At which pressure does the volume per atom of Lu4Ti3O12 (R-3) reach 10.68 Å³, within 0.05 Å³? We answer this with calculations using MACE-MPA-0 in MACE 0.3.16. Runs can be done at 0, 4, 8 and 16 GPa, and at no other setting.

At 16 GPa, the first run gives 10.22 Å³. The next run uses 4 GPa and gives 11.01 Å³. This choice follows from two facts: the value so far is too low, and pressure lowers the volume per atom.

A linear estimate from the last two runs puts the target near 9.0 GPa. We use the closest available setting, 8 GPa. It gives 10.68 Å³. The result meets the target of 10.68 Å³ within the tolerance. The search stops here.